Which pressure gives Na2La2SbCl5 (I4/mmm) a density of 3.52 g/cm³, within 0.04 g/cm³? We answer this with SevenNet-l3i5+D3(BJ) calculations in SevenNet. Here the calculation accepts only a few settings, namely 0, 2, 4, 6 and 8 GPa.

At 8 GPa, our first run yields 3.85 g/cm³. The last value is too high, and pressure raises the density. So we step to 4 GPa, where the calculation returns 3.51 g/cm³.

We are now within the tolerance, so no further run is needed. The search takes two runs in total. Exactly 3.52 g/cm³ corresponds, by interpolation between the runs, to about 4.12 GPa.